ZnCd3S4 (P3m1): dependence of the strain normal to the plane on biaxial strain in the (0001) plane

The aim is to find the biaxial strain in the (0001) plane at which the strain normal to the plane of ZnCd3S4 (P3m1) equals -2.025 % to within 0.200 %. Calculations were performed with PET-OMAD-S in UPET 0.3.1. The computed settings are restricted to -2.4, -1.2, +1.2 and +2.4 %.

At -1.2 %, the first calculation yields 0.973 %. The result is too high. The side of the next step is fixed by the fact that a crystal that is stretched in a plane usually gets thinner across it, and the run at +2.4 % gave -1.992 %. This meets the target within the tolerance, so the search terminates.